# Finding the number of layers that gives MoSe2 (P6_3/mmc) a chosen ionisation energy

The target is an ionisation energy of 5.244 eV for MoSe2 (P6_3/mmc), within 0.020 eV. The setting to vary is the number of layers. Each run uses LDA in Quantum ESPRESSO. A separate relaxation with PBE+D3(BJ) gave the crystal structures. We can run the calculation at 1, 2, 3 and 5 layers, and at no other setting.

The search begins at 1 layer. This gives 5.571 eV.

An extreme setting was tried first. The value there is too high. Only one direction is left open. Setting 3 layers is run next. It yields 5.234 eV.

This is within the tolerance. The search ends.